**Tuning the maximum gap near the Fermi level of Ta2O5 (Pmmn) by varying the share of Ta replaced by Sb**

I wanted to know at which share of Ta replaced by Sb the maximum gap near the Fermi level of Ta2O5 (Pmmn) would come to 2.73 eV, within 0.03 eV. This was worked out with r2SCAN calculations in the unnamed code. Because runs were possible at 0, 6.25, 12.5 and 25 % only, the search was restricted to this set of settings.

The first setting tried was 0 %, and the result was 2.86 eV.
Since the first run had been at the end of the available settings and its value was too high, the remaining candidates all lay on one side. Running 12.5 % next gave 2.75 eV.
As this was close enough to 2.73 eV, the search was finished.